Matching a target band gap among crystals of space group R3m

This search uses PBEsol+D3 in GPAW 26.7.0 to calculate the band gap of 15 crystals of space group R3m, one at a time, until one comes to 1.00 eV within 0.04 eV. Here is the mean atomic mass of every candidate, which is known beforehand.

```
candidate  mean atomic mass (u)
Al2PBr                    41.21
BiAsTeSe2                113.89
Ga2PBr                    62.58
GaBP2                     35.62
InBiTeSe2                121.87
GaInSe2                   85.62
Ga2TeSe                   86.50
GaTlTeSe                 120.17
Hg2AsI                   150.75
Cd2AsI                   106.66
InSe                      96.90
Mg2AsI                    62.61
AlGaAsP                   50.65
BiSbTeSe2                123.26
AlGaSbAs                  73.35
```

Earlier results for crystals of space group R3m show that those with a higher mean atomic mass mostly have a smaller band gap, which helps guide the choice.

The search opens with BiSbTeSe2, and the result is 0.22 eV.

That is too low, so a crystal with a lower mean atomic mass is next: AlGaAsP, whose mean atomic mass is 50.65 u. It gives 1.25 eV.

The last two results, taken on a straight line, suggest a mean atomic mass of roughly 68.27 u. Nearest to that among the rest is AlGaSbAs (73.35 u), giving 0.48 eV.

Using a linear estimate, a mean atomic mass of about 58.02 u should hit the target. The best match left is Ga2PBr, with 62.58 u, and its result is 1.01 eV.

This crystal meets the target, so the search is done.